We search 13 crystals of space group I-4 for a minimum direct gap of 0.402 eV, within 0.100 eV. Candidates are calculated one by one with PBE in CP2K.

We already know the volumes per atom from earlier calculations. They are:

```
candidate   volume per atom (Å³)
ZrHfTi2O8                  10.84
SrZrTiPbO6                 13.46
Zr2HfGeO8                  11.20
HfSi4C5                    11.45
LiZnAsO4                   13.49
MgCu2SiTe4                 28.96
Si4GeC5                    10.82
Ge5SnN8                    12.39
HgAl2Se4                   26.95
SnO2                       24.32
KLaZrHfO6                  13.91
GaInCu2S4                  20.55
GaAuGeSe4                  25.98
```

For crystals of space group I-4, earlier results show that a larger volume per atom mostly goes with a smaller minimum direct gap. This guides the choice.

First comes SnO2, with a result of 2.244 eV. This lies above the target. We move to a larger volume per atom and pick MgCu2SiTe4 (28.96 Å³). It gives 0.376 eV. That matches the target of 0.402 eV. The search ends here.